At what strain along [001] under uniaxial stress does the band gap of HfCl4 (P2/c) come to 6.473 eV, within 0.005 eV? Calculations with GLLB-SC in GPAW answer this. The crystal structures were relaxed beforehand with PBE+D3(BJ). The runs are restricted to -3, -2, -1 and 0 %.

Run one, at -1 %, gives 6.386 eV.

To learn which way raises the value, which is too low, a second run at -2 % follows, with 6.413 eV.

The last step went the right way but not far enough, so -3 % is next, giving 6.472 eV.

As this lies within the tolerance, no further runs are needed. The search took three runs.

The runs are tabulated below in order of execution.

\begin{tabular}{lr}
\hline
strain (\%) & band gap (eV) \\
\hline
-1 & 6.386 \\
-2 & 6.413 \\
-3 & 6.472 \\
\hline
\end{tabular}